To locate the pressure that brings the lattice parameter c of Al3CoNiCu (Cmcm) to 8.3463 Å (tolerance 0.0090 Å), we carried out a series of PET-OMAD-S calculations with UPET 0.3.1. Calculations are available only at the following settings: 0, 3, 6 and 9 GPa.

The search started at 9 GPa with a result of 8.2882 Å. Because pressure usually shortens the lattice parameters, a value that is too low indicates on which side the target lies. The next run was therefore made at 3 GPa and yielded 8.4044 Å. A straight line through the last two runs reaches the target at about 6.0 GPa. The nearest available setting, 6 GPa, gives 8.3436 Å. With the target of 8.3463 Å reproduced within the tolerance, the search is complete.